## Finding the pressure that gives BaZnF4 (R-3m) a chosen volume per atom

For BaZnF4 (R-3m), the volume per atom depends on the pressure. The search seeks a volume per atom of 12.40 Å³, within 0.10 Å³. The calculations use VASP 6.6.1 with PBE+D3(BJ). Calculations are available only at 0, 5, 10 and 15 GPa.

At 0 GPa, the first result is 15.42 Å³.

The result so far was too high. Since pressure lowers the volume per atom, the next run used 10 GPa. It gave 13.82 Å³.

The last two runs define a straight line. It meets the target at about 18.9 GPa. The next run is at 15 GPa, the nearest setting. The result is 12.47 Å³.

This is within the tolerance, and the search ended.